# Candidates among crystals that contain sodium with a prescribed minimum direct gap

Which of 9 crystals that contain sodium has a minimum direct gap of 3.04 eV, within 0.10 eV? Candidates were calculated one after another with PW91 in SIESTA. Each structure had been relaxed with PBE before the present calculations. Already known for all candidates, the mean atomic mass is shown below.

```
candidate          mean atomic mass (u)
NaScZr2O6 (I-42m)                  34.6
NaLiC2 (C2)                        13.5
NaScHf2O6 (I-42m)                  52.1
NaHClF (R3m)                       19.6
KNaPt4Se3S3 (Cm)                   98.0
NaScSn2O6 (I-42m)                  40.1
NaBiO2 (P4mm)                      66.0
NaLiNb2O6 (R3)                     31.2
Na2TaNbO6 (C2/c)                   41.6
```

Guided by earlier results for crystals that contain sodium, candidates were chosen on the basis that a higher mean atomic mass mostly goes with a smaller minimum direct gap among them.

With NaHClF as the first candidate, the minimum direct gap is 4.87 eV.

Next, NaScHf2O6 was chosen for its higher mean atomic mass of 52.1 u, since the previous value was too high. It yields 3.11 eV.

Since its value matches the target of 3.04 eV within the tolerance, this crystal is the one that was looked for.